Finding the thickness of a film with (100) faces that gives Al4CoNiRu2 (I4/mmm) the wanted density of states near the Fermi level

At what thickness of a film with (100) faces does Al4CoNiRu2 (I4/mmm) reach a density of states near the Fermi level of 0.764 states/eV per atom, within 0.030 states/eV per atom? To find out, I run calculations with PBEsol in CP2K 2026.2. Structural relaxation was done beforehand with r2SCAN. Runs are possible only at the following settings: 4.2, 6.2, 8.3 and 10.4 Å.

Starting at 4.2 Å, the calculation gives 1.235 states/eV per atom.
The value from the first run, taken at an end of the range, was too high. The settings left to try all lie on the same side of it. Of these, 8.3 Å is next, with a result of 0.765 states/eV per atom.
With this result inside the tolerance, the search is complete after two runs.